Among 12 crystals of three elements, we look for one whose elastic constant C11 equals 144 GPa, within 4 GPa, calculating one candidate after another with r2SCAN+D3(BJ) in GPAW 26.7.0.

For each candidate, earlier calculations supply the volume per atom, shown in the table that follows.

| candidate | volume per atom (Å³) |
|---|---|
| ZnHgS2 (P6_3mc) | 22.26 |
| HfPtS4 (P3m1) | 20.90 |
| SnSeS (P3m1) | 24.50 |
| SiBiTe3 (P-31m) | 33.49 |
| Zn2AgAu (Heusler) | 15.29 |
| TaPtSe4 (P-3m1) | 22.15 |
| GaIn3Te4 (P3m1) | 34.30 |
| HfSeS (P3m1) | 23.62 |
| CsPbI3 (cubic perovskite) | 49.70 |
| ZnCdTe2 (P3m1) | 30.99 |
| NaHgP (P6_3mc) | 24.81 |
| AlGa2As3 (I-4m2) | 22.61 |

Earlier results for crystals of three elements show that those with a larger volume per atom mostly have a lower elastic constant C11. This guides the choice of the next candidate.

For the first candidate, ZnCdTe2, the calculation yields an elastic constant C11 of 70 GPa.

This is too low, so the next candidate has a smaller volume per atom: Zn2AgAu, at 15.29 Å³. It gives 143 GPa.

The search therefore ends with this crystal as the one sought.